Finding a crystal with a given lattice thermal conductivity at 300 K among crystals that contain oxygen

Task: find which of 12 crystals that contain oxygen had a lattice thermal conductivity at 300 K of 16.0 W/(m K), within 0.6 W/(m K). The lattice thermal conductivity at 300 K was calculated with PET-OMAD-S in UPET 0.3.1, one candidate at a time.

The table below records the Debye temperature of the candidates, taken from earlier calculations.

```
candidate  structure  elastic Debye temperature (K)
NaTlO2          R-3m                         308.32
CaCdC2O6         R-3                         428.54
MgZnO2          R-3m                         634.98
LiNbO3           R3c                         576.28
ZnO        rock salt                         500.21
MgZnO2          P3m1                         453.81
Ba2ZnTeO6      Fm-3m                         421.04
ScPO4       I4_1/amd                         720.81
LuTaO4          C2/c                         371.86
Ba2ZrTiO6      Fm-3m                         551.12
LuPO4       I4_1/amd                         477.94
SrWO4         I4_1/a                         296.63
```

Among crystals that contain oxygen, a higher Debye temperature had mostly gone with a higher lattice thermal conductivity at 300 K in earlier results. The search was steered by this.

First candidate: LuPO4. Its lattice thermal conductivity at 300 K came out as 5.3 W/(m K). Result too low. Moved to a higher Debye temperature with MgZnO2 (R-3m) (634.98 K): 9.9 W/(m K). To bring the value up toward the target, a higher Debye temperature was tried: ScPO4, at 720.81 K, which gave 16.3 W/(m K). The value fell within the tolerance, so the search ended with this crystal.